# Finding the biaxial strain in the (10-10) plane that gives WMo (R3) a set density

We want the biaxial strain in the (10-10) plane at which the density of WMo (R3) reaches 14.861 g/cm³, within 0.020 g/cm³. PBEsol calculations in VASP answer this. We restrict the search to the settings we can compute, which are -3.6, -2.4, -1.2 and 0 %.

We begin with -2.4 %. This gives 15.037 g/cm³. Our current result is too high. Because stretching a crystal usually lowers its density, we choose -1.2 % next. That run gives 14.872 g/cm³. We are within the tolerance now, and the search stops after two runs.